Screening of films with (100) faces by ionisation energy

The aim is to identify which of 11 films with (100) faces has an ionisation energy of 4.2 eV within 0.1 eV. Candidates are calculated one after another with HSE06 in the unnamed code. These calculations were performed on structures that had already been relaxed at the PBE level.

Values of band gap from earlier calculations are given for each candidate in the following table.

| candidate | crystal structure | film | band gap (eV) |
|---|---|---|---|
| Sr2ZrTiO6(100) | I4/m | 11.4 Å | 4.5 |
| Mg2SnO4(100) | Pbam | 7.8 Å | 3.2 |
| GdScO3(100) | Pnma | 11.5 Å | 4.6 |
| Sc3GaN4(100) | I4/mmm | 11.2 Å | 2.0 |
| Sr2NiWO6(100) | I4/m | 11.2 Å | 2.9 |
| PbSbClO2(100) | Cmcm | 11.4 Å | 2.7 |
| SrTiO3(100) | I4/mcm | 8.3 Å | 3.9 |
| Sr2HfSnO6(100) | I4/m | 11.5 Å | 4.2 |
| MgZn3Cd2O6(100) | C2 | 15.2 Å | 2.2 |
| YSc4N5(100) | C2/m | 18.8 Å | 1.1 |
| GaIn4As5(100) | Imm2 | 8.6 Å | 1.4 |

Earlier results for films with (100) faces show that those with a larger band gap mostly have a higher ionisation energy. This is used to guide the choice of candidates. The search starts with PbSbClO2(100), which gives 6.8 eV. A smaller band gap is sought in the next candidate because the last result lies above the target. This leads to YSc4N5(100), with 1.1 eV, which gives 4.3 eV. The search ends here, since this crystal reaches the target of 4.2 eV within the tolerance after two runs.